The aim is to find the pressure at which the maximum zone-centre phonon frequency without LO shift of HfSeS (P-3m1) comes to 353 cm⁻¹, within 2 cm⁻¹, using LDA calculations in VASP. Calculations can be carried out only at the following settings: 0, 2, 4 and 8 GPa.

The first run, at 4 GPa, gives 339 cm⁻¹. This is too low, and one run does not show which way to go, so a second run is made at 0 GPa. It gives 321 cm⁻¹. A straight line through the last two runs reaches the target at about 7.1 GPa. The nearest available setting is 8 GPa, which gives 353 cm⁻¹. The search is complete, since this value is within the tolerance.